This search looked for a density of 6.829 g/cm³, within 0.100 g/cm³, among 15 crystals that contain magnesium. The density was computed candidate by candidate with PET-OMat-S in UPET 0.3.1.

Each candidate's mean atomic mass was available in advance and is tabulated here.

| candidate | structure | mean atomic mass (u) |
|---|---|---|
| Mg3ZnO4 | P-43m | 25.29 |
| MgZnSe2 | Pmc2_1 | 61.91 |
| Mg2ZnCdO4 | P-4m2 | 36.30 |
| MgCu2SiS4 | I-42m | 38.47 |
| MgTa2SnO8 | Amm2 | 52.74 |
| Mg2TiB6 | Cmmm | 17.93 |
| Mg3Cd3P4 | P-42m | 53.40 |
| Mg4Se3S | P-6m2 | 45.77 |
| Mg3Bi | Cu3Au type | 70.47 |
| Mg4PbSb2P2 | P4/mmm | 67.77 |
| MgZn2Se3 | Imm2 | 65.33 |
| LaMgTl | P-62m | 122.53 |
| MgZnCd2S4 | I-4 | 55.34 |
| MgSe2 | Pa-3 | 60.75 |
| Li2Y2MgSn | P-6m2 | 55.78 |

The search drew on earlier results for crystals that contain magnesium, in which a higher mean atomic mass mostly coincided with a higher density. First, Mg4PbSb2P2 was calculated. Its density came out as 4.078 g/cm³. Since the value fell short of the target, LaMgTl was chosen for its higher mean atomic mass of 122.53 u. Its result was 7.042 g/cm³. The result lay above the target. The next candidate, Mg3Bi, had a lower mean atomic mass (70.47 u) and gave 4.722 g/cm³. Search outcome: no match after three runs. Expected mean atomic mass of the wanted crystal, from the data and the search rule: 70.47 u to 122.53 u. Untried candidates in that range: none. Closest result: LaMgTl, 7.042 g/cm³.